### Target band gap within crystals that contain indium

Candidates are calculated one after another until one has a band gap of 0.520 eV, within 0.080 eV. The pool holds 9 crystals that contain indium. The method is SCAN in VASP 6.6.1. Before these calculations, all structures were relaxed with PBEsol.

The following table lists each candidate with its mean atomic mass.

| candidate | mean atomic mass (u) |
|---|---|
| In2CuTe4 (I-4) | 114.80 |
| GaInO3 (R32) | 46.51 |
| Al2InB3N6 (P3m1) | 23.77 |
| Al2GaIn2Sb5 (Cm) | 96.21 |
| GaInO3 (Cm) | 46.51 |
| AlGaInSb3 (P3m1) | 96.13 |
| AlIn3Sb4 (P-43m) | 107.31 |
| InCuSn2P4 (I-4) | 67.46 |
| GaIn3N4 (Pm) | 58.78 |

The choice of candidate follows a rule for crystals that contain indium. In earlier results, a higher mean atomic mass mostly came with a smaller band gap. The search starts with GaInO3 (Cm). The result is 1.947 eV. The target is lower. Hence Al2GaIn2Sb5 is tried, whose mean atomic mass is higher at 96.21 u. Its value is 0.503 eV. With this result the search is complete after two runs. This crystal is the answer.